**Pressure as a means of setting the lattice parameter c of BaHfInSi2 (Cmmm)**

We seek the pressure at which the lattice parameter c of BaHfInSi2 (Cmmm) equals 3.813 Å to within 0.002 Å. The calculations use PET-MAD-S 1.6 as implemented in UPET 0.3.1. Runs are limited to 0, 0.5, 1 and 1.5 GPa, and no intermediate settings are available.

The first run, at 0 GPa, gives 3.819 Å. Physically, pressure usually shortens the lattice parameters. As the value so far is too high, the next run was made with 0.5 GPa, which yields 3.809 Å. The target of 3.813 Å falls between the results obtained for 0 GPa and 0.5 GPa, two adjacent settings, and both miss it by more than the tolerance. The search therefore ends with 0.5 GPa as the closest setting, at 3.809 Å. A straight line through the two results reaches the target near 0.30 GPa.